Finding the thickness of a film with (001) faces that gives Ta2ZnO6 (P4_2/mnm) a chosen ionisation energy

At what thickness of a film with (001) faces does the ionisation energy of Ta2ZnO6 (P4_2/mnm) come to 6.89 eV, within 0.05 eV? I answered this with AM05 calculations in SIESTA 5.4.2. Because the available runs cover just 4.6, 9.2, 13.7 and 18.3 Å, the question can only be answered to the resolution of these settings.

The search began with a run at 4.6 Å, giving 7.87 eV. The first run used the setting at one end of the available range, and the value it gave was too high. This meant that only the settings on one side of it were left to try, so the next run used 13.7 Å, which gave 7.02 eV. Since the last step did not go far enough, the next run was at 18.3 Å, further on. The result is 6.87 eV. Since this is within the tolerance, the search stopped at this point, having taken three runs.